Determination of the share of Ga replaced by In that yields a prescribed lattice parameter a in ScAl2Ga3N6 (Cm)

At which share of Ga replaced by In does the lattice parameter a of ScAl2Ga3N6 (Cm) come to 12.273 Å, within 0.030 Å? This is determined below with r2SCAN in VASP. The settings considered here are restricted to 0, 33.3, 66.7 and 100 %.

The first run, at 0 %, yields 11.702 Å. The first calculation used the setting at one end of the range and gave a value below the target. The search was accordingly restricted to the remaining side, where 66.7 % yielded 12.094 Å. A straight line through the last two runs reaches the target at about 97 %. The nearest available setting, 100 %, gives 12.260 Å. This lies within the tolerance, and the search was concluded after three runs.